Dependence of the transverse strain of Rb3BrCl2 (P-6m2) on the strain along [0001] under uniaxial stress

Calculations with MACE-MPA-0, performed in MACE, are used to find the strain along [0001] under uniaxial stress at which Rb3BrCl2 (P-6m2) has a transverse strain of -0.525 %, allowing a deviation of 0.050 %. Calculations are available only at the settings -2.4, -1.2, +1.2 and +2.4 %.

A first calculation at -1.2 % gives a value of 0.274 %. It is established that a crystal that is stretched in one direction usually shrinks across it. Since the value so far is too high, the search moved to +1.2 %, where the calculation gave -0.266 %.

A straight line fitted to the previous two runs crosses the target at about +2.4 %. The next calculation uses the closest available setting, +2.4 %, and yields -0.519 %. This meets the target of -0.525 % within the tolerance, and the search concludes after three runs.